Finding the right biaxial strain in the (0001) plane for a chosen density in InAs (wurtzite)

At which biaxial strain in the (0001) plane does the density of InAs (wurtzite) reach 5.807 g/cm³, within 0.010 g/cm³? Calculations with GFN1-xTB in tblite can answer this. Runs were possible at a fixed set of settings only. These were -3, -2, -1 and 0 %.

The search begins at 0 %, with a result of 5.603 g/cm³. The search tries −1 % next and gets 5.669 g/cm³. The reason for this choice is simple. The value was too low, and stretching a crystal usually lowers its density. A straight line through the last two runs hits the target at about −3.1 %. The nearest available setting is −3 %. It gives 5.806 g/cm³. The value is within the tolerance. No further runs are needed.